Suppose we need MoSe2 (P6_3/mmc) with a density of 7.081 g/cm³, within 0.006 g/cm³. Which strain along [11-20] under uniaxial stress achieves this? Calculations with LDA in CP2K will tell. Calculations are available only at the following settings: -1.5, -0.75, 0, +0.75 and +1.5 %.

Starting at −1.5 %, the calculation yields 7.204 g/cm³. So far the result is too high. We know that stretching a crystal usually lowers its density. Following that, the next run uses −0.75 % and yields 7.172 g/cm³. Next, a straight line through the two latest points suggests about +1.38 %. The nearest available choice, +1.5 %, yields 7.082 g/cm³. Since this result is within the tolerance of the target, no further run is needed.

Below, the runs just described are set out in the order they were performed.

| strain (%) | density (g/cm³) |
|---|---|
| −1.5 | 7.204 |
| −0.75 | 7.172 |
| 1.5 | 7.082 |